Setting the volume per atom of LaB3O6 (C2/c) by varying the biaxial strain in the (001) plane

Our question concerns LaB3O6 (C2/c): which biaxial strain in the (001) plane yields a volume per atom of 10.68 Å³ within 0.02 Å³? We proceed by running PBEsol calculations in VASP 6.6.1. Since calculations could be done at -1.2, 0, +1.2 and +2.4 % only, the question must be answered among these values.

A first calculation at 0 % yields 10.42 Å³.

At present the result is too low. We know that stretching a crystal usually gives it more volume, and this points towards +2.4 %. That setting gives 10.67 Å³. The result is therefore acceptable and no further runs are needed.